Which of 8 crystals of two elements has an elastic constant C11 of 240 GPa, within 9 GPa? The elastic constant C11 is calculated with PBEsol in VASP, one candidate at a time. Known values of volume per atom from earlier calculations:

```
candidate     structure  volume per atom (Å³)
YRh2        cubic Laves                 17.17
LiGa              Fd-3m                 14.55
Mg2Pd      antifluorite                 20.34
Ti2N              P-31m                 11.92
NiH           rock salt                  6.18
Si5C              I-4m2                 16.36
YAl2        cubic Laves                 19.83
WS3              P4/ncc                 24.06
```

For crystals of two elements, earlier results link a larger volume per atom to lower values of elastic constant C11 in most cases, which guides the choice of candidate.

The search starts with Ti2N: 378 GPa. This is above the target. A candidate with a larger volume per atom should help, and YAl2 has one, at 19.83 Å³. Its result is 182 GPa. A straight line through the last two results puts the target at a volume per atom of about 17.49 Å³. Of the crystals left, YRh2 comes nearest (17.17 Å³), and it gives 244 GPa. Being close enough to 240 GPa, this crystal ends the search.